Which crystal, of 12 crystals that contain aluminium, reaches an elastic constant C11 of 87.8 GPa, within 7.0 GPa? Candidates are calculated singly with PBE in VASP. From earlier calculations, the formation energy is known for every candidate:

| candidate | structure | formation energy (eV/atom) |
|---|---|---|
| AlInCu2S4 | P-3m1 | -0.5155 |
| AlGaAu | half-Heusler | -0.3264 |
| La2AlBiO6 | R-3 | -2.6988 |
| AlCu3 | Cu3Au type | -0.1804 |
| Al2Co | I4/mmm | -0.4227 |
| InAlSb2 | P-4m2 | -0.1334 |
| Al4GaInSb6 | P3m1 | -0.1441 |
| Sc3AlSi | Pm-3m | -0.1401 |
| AlGaAg2O4 | P-3m1 | -1.5997 |
| AlGaIn2O6 | P-6m2 | -1.9875 |
| Al3Mo | I4/mmm | -0.2569 |
| Al2Pt | I4/mmm | -0.7221 |

For crystals that contain aluminium, earlier results link a higher formation energy to a lower elastic constant C11 in most cases, which helps pick the next candidate.

The first candidate is Al2Co, with an elastic constant C11 of 171.9 GPa. Too high. Next comes InAlSb2, with a higher formation energy of -0.1334 eV/atom. Result: 79.4 GPa. Linear estimate: a formation energy of about -0.1597 eV/atom. Nearest remaining candidate: Al4GaInSb6, at -0.1441 eV/atom. Result: 86.8 GPa. This crystal meets the target of 87.8 GPa, and the search ends after three runs.